**The band gap of crystals that contain indium: a targeted search**

The aim is to find, among 13 crystals that contain indium, a crystal whose band gap is 3.35 eV to within 0.10 eV. Candidates were calculated one after another using HSE06 in the unnamed code. The crystal structures used here had previously been relaxed with PBEsol.

The mean atomic mass is available for all candidates and is tabulated here.

| candidate | mean atomic mass (u) |
|---|---|
| Sc3In2N5 (Immm) | 43.5 |
| GaIn3As2P2 (Amm2) | 78.2 |
| KLaTaInO6 (P4mm) | 57.0 |
| YSc2In2N5 (Imm2) | 47.8 |
| InCuSe2 (I-42d) | 84.1 |
| GaInAsN (R3m) | 68.4 |
| Al3In3SbAs4P (Cm) | 73.2 |
| InFeO3 (R32) | 43.7 |
| GaInBiAs (R3m) | 117.1 |
| InHO2 (Pa-3) | 37.0 |
| LiInO (P-42m) | 45.9 |
| In2CdSnO6 (P-6m2) | 55.7 |
| MnInCu4 (P6_3mc) | 70.7 |

For crystals that contain indium, earlier results indicate that the band gap is mostly smaller where the mean atomic mass is higher. The choice of candidates follows this tendency. Starting with In2CdSnO6, the result is 0.00 eV. The value lies below the target. InHO2, whose mean atomic mass is lower at 37.0 u, is therefore calculated next and gives 3.35 eV. This crystal meets the target within the tolerance and is the one sought.